### Biaxial strain in the (001) plane required for a target band gap in AlGa4P5 (Imm2)

We want to find the biaxial strain in the (001) plane that brings the band gap of AlGa4P5 (Imm2) to 1.23 eV, within 0.02 eV. The band gap is calculated with PBE, using VASP 6.6.1. The available settings are limited to -3.6, -2.4, -1.2 and 0 %, and no runs are possible between or beyond them.

Starting at 0 %, the calculation gives 1.63 eV. The starting setting sat at the edge of what is available, and the value it produced is too high. That leaves only settings on one side. Running -2.4 % next gives 1.38 eV. A straight line through the last two runs reaches the target at about -3.8 %. The nearest available setting is -3.6 %, which gives 1.24 eV. That result is close enough to 1.23 eV, and the search stops.